Which of 10 crystals of four elements has a bulk modulus of 44.36 GPa, within 6.00 GPa? We calculate the bulk modulus one candidate at a time with PET-OMAD-S in UPET.

The candidates and their mean nearest-neighbour distance, as found in earlier calculations, are these:

| candidate | mean nearest-neighbour distance (Å) |
|---|---|
| Ba3In2O5F2 (I4/mmm) | 2.34 |
| Cs2InAuBr6 (P4/mmm) | 2.90 |
| SrAlSnH (P3m1) | 2.19 |
| Sn4Te2SeS5 (Cm) | 2.64 |
| Ta2NbCN2 (P-6m2) | 2.22 |
| ZrMoO4F2 (Pmmm) | 1.92 |
| HfSiGeN4 (Cc) | 1.80 |
| Ba2Mg4SbAs3 (Cm) | 2.83 |
| Al2InBiP2 (Cm) | 2.45 |
| AlGaInP3 (P3m1) | 2.39 |

Among crystals of four elements, a larger mean nearest-neighbour distance has mostly gone with a lower bulk modulus in earlier results, and this guides which candidate we try.

For Ta2NbCN2, the first crystal calculated, the bulk modulus is 294.77 GPa.

That result is too high, so a crystal with a larger mean nearest-neighbour distance comes next: Cs2InAuBr6, whose mean nearest-neighbour distance is 2.90 Å. It gives 30.10 GPa.

The linear estimate from the last two results points to a mean nearest-neighbour distance near 2.86 Å. The nearest remaining crystal is Ba2Mg4SbAs3 (2.83 Å), which gives 42.57 GPa.

This is the crystal we were looking for, so the search ends here.